### Finding the biaxial strain in the (001) plane that gives SiGeO4 (P-42_1m) a target density

We look for the biaxial strain in the (001) plane at which SiGeO4 (P-42_1m) has a density of 5.152 g/cm³, within 0.010 g/cm³, using PBEsol calculations in GPAW 26.7.0. Calculations are available only at the following settings: -0.8, 0, +0.8 and +1.6 %.

At +1.6 %, the result is 5.121 g/cm³. So far the result is too low. It is known that stretching a crystal usually lowers its density. The search therefore continues with 0 % and obtains 5.240 g/cm³. The target lies between the results at 0 % and +1.6 %, so +0.8 % comes next. It gives 5.181 g/cm³. No available setting reaches the tolerance. The results for +0.8 % and +1.6 %, which are neighbours, lie on either side of the target of 5.152 g/cm³. Choosing the closer one gives +0.8 % with 5.181 g/cm³. On a straight line between them the target lies at about +1.19 %.